# Setting biaxial strain in the (100) plane for a target in-plane stress in BaTeCNCl (P2_1/m)

The question is at which biaxial strain in the (100) plane the in-plane stress of BaTeCNCl (P2_1/m) reaches -0.26 GPa, within 0.06 GPa. Calculations with PET-OMat-S in UPET answer it. The permitted settings are -2.4, -1.2, +1.2 and +2.4 %. Runs at other settings are not possible.

Run one is at +2.4 %. It gives 0.49 GPa. The result up to now is too high. The relevant fact is that more stretching needs more tensile stress. This points toward +1.2 %. At +1.2 % the value is 0.24 GPa. The last two runs define a straight line. It meets the target at about -1.2 %. At -1.2 %, the nearest setting, the value is -0.30 GPa. This value counts as a match for the target of -0.26 GPa. The search ends here.